At which strain along [0001] under uniaxial stress does the maximum zone-centre phonon frequency without LO shift of BaTiO3 (R3m) come to 524 cm⁻¹, within 1 cm⁻¹? Calculations with PBE in the unnamed code answer this. Only the settings -1.5, -1, -0.5 and 0 % are available for this search.

The initial setting is 0 %, and the result is 541 cm⁻¹. The first result, from a setting at the end of the range, lies above the target. The remaining settings all lie on one side, and the search picks -1 % from them. This run returns 530 cm⁻¹. A straight line through the last two runs reaches the target at about -1.55 %. The nearest available setting is -1.5 %, and it gives 524 cm⁻¹. The value falls within the tolerance of the target, which ends the search.